We have 16 crystals that contain magnesium and want one with a minimum direct gap of 3.4 eV, give or take 0.2 eV. The minimum direct gap is obtained from HSE06 calculations in VASP, for one candidate after another. Before these calculations, the structures were relaxed using PBE, which is not the method used for the values here. As a guide, the following table lists the mean atomic mass of each candidate, which is known beforehand.

```
candidate  structure  mean atomic mass (u)
MgCdTeS          R3m                  74.1
MgCd2Te3        P3m1                 105.3
MgCd4TeS4      I-4m2                  73.0
Mg2AsF           R3m                  35.6
MgTe2           Pa-3                  93.2
Mg3Te2Se        P3m1                  67.8
Mg2ZrSiO6         R3                  26.4
Mg4Se3S          R3m                  45.8
Mg3HgSeS3       P3m1                  56.1
Mg5ZnO6         P2/m                  23.6
MgSiO3           R-3                  20.1
MgCd2O3         P3m1                  49.5
MgSnAs2        I-42d                  73.2
MgPb2SeS2       Imm2                  97.0
Mg2ScTaO6       Pmm2                  37.1
MgSe       rock salt                  51.6
```

In earlier results for crystals that contain magnesium, candidates with a higher mean atomic mass have mostly had a smaller minimum direct gap, which points the search in a useful direction.

We start with MgSnAs2, whose minimum direct gap comes out as 1.1 eV. That is too low, so next we take a crystal with a lower mean atomic mass: Mg4Se3S, whose mean atomic mass is 45.8 u. It gives 3.5 eV. So this crystal is the answer, matching 3.4 eV closely enough.